Ba2TaBiS6 (Fm-3m): pressure required for a given mean nearest-neighbour distance

The question was at which pressure the mean nearest-neighbour distance of Ba2TaBiS6 (Fm-3m) would be 2.594 Å, with a tolerance of 0.004 Å. It was answered by runs with PBEsol in VASP. Calculations could be carried out only at 0, 2, 4 and 8 GPa.

Starting at 0 GPa, the calculation returned 2.667 Å. The value so far was too high. Since pressure usually brings the atoms closer together, the next run used 4 GPa, which gave 2.628 Å. A straight line through the last two runs reached the target at about 7.5 GPa. The nearest available setting, 8 GPa, gave 2.595 Å. This met the tolerance, and the search stopped after three runs.